### Searching crystals that contain cadmium for a chosen band gap

The task is to find a crystal with a band gap of 1.972 eV, within 0.080 eV. There are 10 crystals that contain cadmium to choose from. We calculate them one by one with HSE06 in Quantum ESPRESSO. Before these calculations, all structures had been relaxed with r2SCAN.

The mean atomic mass is already known for every candidate. The table lists it.

\begin{tabular}{lr}
\hline
candidate & mean atomic mass (u) \\
\hline
CdZnS2 (P-4m2) & 60.48 \\
KCdP (P4/nmm) & 60.83 \\
ZnCd3S4 (P-43m) & 66.36 \\
Ba2CdO3 (Pnma) & 72.51 \\
La2CdS4 (spinel) & 74.07 \\
CaCdF4 (P4/mmm) & 38.08 \\
MgZn2CdS4 (P3m1) & 49.46 \\
MgCd5S6 (P31m) & 64.89 \\
CdTiO3 (Pna2\_1) & 41.65 \\
Sc2CdS4 (spinel) & 47.22 \\
\hline
\end{tabular}

Among crystals that contain cadmium, a higher mean atomic mass mostly goes with a smaller band gap. Earlier results show this. It guides our choice.

The search begins with MgZn2CdS4, which gives 2.652 eV. The value is above the target. Next comes CdZnS2, whose mean atomic mass is higher at 60.48 u. The result is 2.372 eV. This lies above the target. So we move to a higher mean atomic mass. ZnCd3S4 has 66.36 u and gives 2.148 eV. Linear estimate puts the mean atomic mass at about 70.98 u, so Ba2CdO3 (72.51 u) is next. It gives 3.249 eV. Against the rule of thumb, Ba2CdO3 takes us away from the target. The mean atomic mass is not the only factor. The search continues. Since that is too high, La2CdS4 is run next for its higher mean atomic mass (74.07 u). It gives 1.931 eV. So this is the crystal we were looking for.